**Which biaxial strain in the (0001) plane gives Hf3SnO8 (P3m1) the wanted volume per atom**

At which biaxial strain in the (0001) plane does Hf3SnO8 (P3m1) reach a volume per atom of 30.11 Å³, to within 0.02 Å³? This is settled by SevenNet-0 calculations run in SevenNet. Only -0.8, 0, +0.8 and +1.6 % are available as settings for the runs.

First run at 0 %: 30.27 Å³.
With the value too high and the fact that stretching a crystal usually gives it more volume, -0.8 % is the next setting to run. It yields 30.11 Å³.
Close enough to 30.11 Å³. Done after two runs.